**NaInO (P4/mmm): reaching a set in-plane stress by adjusting biaxial strain in the (001) plane**

This part concerns NaInO (P4/mmm). Using PBEsol calculations in VASP 6.6.1, I search for the biaxial strain in the (001) plane at which its in-plane stress is −2.6 GPa, give or take 0.2 GPa. Runs are possible only at -2.4, -1.2, +1.2 and +2.4 %, so the answer has to come from these settings.

I started at +1.2 %, which gives 1.1 GPa. The value so far was too high. Since more stretching needs more tensile stress, I moved to −1.2 %, on the side this points to, and obtained −1.2 GPa. From a straight line through the two most recent points, the target should be near −2.7 %. Running at −2.4 %, the closest available setting, gives −2.7 GPa. With −2.7 GPa at −2.4 %, the target of −2.6 GPa is met. In all I made three runs.